The search here runs through 11 crystals of space group P3m1, looking for a transverse speed of sound of 1.765 km/s within 0.050 km/s. Each candidate is calculated in turn with Stillinger-Weber, using LAMMPS 22 Jul 2025.

Known values of mean atomic mass for all candidates are collected below.

```
candidate    mean atomic mass (u)
Hg6TeSe4S                     140
Zn5CdSe2S4                     60
Hg3Te2S                       148
Zn6TeSe4S                      72
CdHg3TeS3                     117
Zn3Cd3Se2S4                    68
Cd6TeSe4S                      96
Cd6TeSeS4                      84
Zn3Cd3Te5Se                   104
Cd2HgTe2Se                    127
Zn4SeS3                        55
```

A useful pattern holds for crystals of space group P3m1 in earlier results: a higher mean atomic mass mostly comes with a lower transverse speed of sound.

1. The search starts with Cd6TeSe4S, which gives 2.275 km/s.
2. Above the target, then. Next in line is Hg6TeSe4S, chosen for its higher mean atomic mass of 140 u, and it gives 1.472 km/s.
3. Joining the last two results with a straight line points to a mean atomic mass of roughly 124 u. That makes Cd2HgTe2Se, with 127 u, the next choice. It returns 1.755 km/s.

This is the crystal the search was looking for, found after three runs.